The target is a volume per atom of 32.10 Å³ for CdTe (zinc blende), within 0.10 Å³, and the setting to be found is the pressure. All runs use PBEsol in VASP 6.6.1. Runs are possible at 0, 1.5, 3 and 4.5 GPa and at no other setting.

A first run at 0 GPa gives 34.22 Å³. The value so far is too high. Since pressure lowers the volume per atom, the next run moves to 1.5 GPa, which gives 33.10 Å³. Drawing a straight line through the last two results gives about 2.8 GPa for the target. The closest setting that can be run is 3 GPa. It gives 32.16 Å³. This is within the tolerance, so the search ends here after three runs.